This report covers a search for the biaxial strain in the (0001) plane that gives NiPd (R-3m) an in-plane stress of -8.9 GPa within 0.8 GPa, based on WC calculations in SIESTA 5.4.2. The search is confined to -2, -1, +1 and +2 %, since runs are possible at these settings only.

The initial calculation is made at +2 % and returns 7.4 GPa. Status: the value is too high. It is known that more stretching needs more tensile stress. Setting +1 % lies on the side this indicates, and its result is 4.2 GPa. Fitting a straight line to the last two results puts the target near -3.1 %. A run at -2 %, the nearest available setting, yields -8.8 GPa. This is within tolerance of the target, and the search ends.

All runs from this section are given below in order of execution.

```
strain (%)  in-plane stress (GPa)
2                             7.4
1                             4.2
-2                           -8.8
```